A screen of films that contain indium by surface energy

We looked for a crystal among 14 films that contain indium whose surface energy is 0.764 J/m², with a tolerance of 0.030 J/m². Each candidate was calculated in turn with PBEsol in GPAW.

We start from the mean nearest-neighbour distances of the candidates, which were calculated before:

```
candidate,crystal structure,film,mean nearest-neighbour distance (Å)
In4CuAu(100),I422,13.6 Å,2.75
AlIn2As3(100),I-4m2,4.2 Å,2.51
Ga2InAs3(100),Imm2,4.1 Å,2.45
InBi(001),P4/nmm,19.6 Å,3.07
Al3InCu2(110),Fmm2,6.5 Å,2.54
In8CuAu(010),C222,6.0 Å,2.73
AlInAs2(11-20),R3m,6.2 Å,2.49
AlIn2P3(100),I-4m2,8.1 Å,2.44
In2Bi(11-20),P-6m2,5.4 Å,3.17
InCuTe2(110),I-42d,4.4 Å,2.57
GaInBi2(001),P-4m2,4.8 Å,3.00
AlInTeC(11-20),R3m,5.8 Å,2.16
AlInO3(10-10),P6_3/mmc,5.6 Å,1.90
YIn2N3(010),Immm,4.8 Å,2.31
```

For films that contain indium, a larger mean nearest-neighbour distance usually goes along with a lower surface energy, based on earlier results. This helped us choose the next candidate.

The first candidate is InCuTe2(110), and its surface energy comes out as 0.333 J/m². This is lower than we want, so we went to AlInO3(10-10), whose mean nearest-neighbour distance of 1.90 Å is smaller. We get 0.963 J/m². From a straight line through the last two results, the target lies at a mean nearest-neighbour distance of about 2.11 Å. The nearest candidate left is AlInTeC(11-20), with 2.16 Å, giving 0.870 J/m². The linear estimate from the last two results is a mean nearest-neighbour distance of about 2.46 Å. We chose Ga2InAs3(100), the nearest of those left at 2.45 Å, and got 0.516 J/m². A linear estimate based on the last two results gives a mean nearest-neighbour distance of about 2.25 Å. Of the remaining crystals, YIn2N3(010) is closest at 2.31 Å, and its result is 0.906 J/m². Drawing a straight line through the two latest results, we expect the target near a mean nearest-neighbour distance of 2.36 Å. The closest remaining candidate is AlIn2P3(100) at 2.44 Å, which gives 0.776 J/m². Since this is within the tolerance of the target, we can stop here.